At what pressure does the elastic constant C13 of Al4C3 (R-3m) come to 89.3 GPa, within 2.0 GPa? This is settled by calculations with VASP using PBEsol. It should be kept in mind that the available settings are limited to 0, 5, 10, 15 and 20 GPa.

At 0 GPa, the initial calculation yields 54.5 GPa. A value that is too low at the very end of the range leaves only the settings on one side to be tried, and the search accordingly moved to 5 GPa, where the result was 65.6 GPa. A linear estimate based on the two latest runs gives roughly 15.7 GPa, and the calculation at the closest available setting, 15 GPa, returns 88.1 GPa. Since this meets the target of 89.3 GPa within the tolerance, the search ended here, having required three runs in all.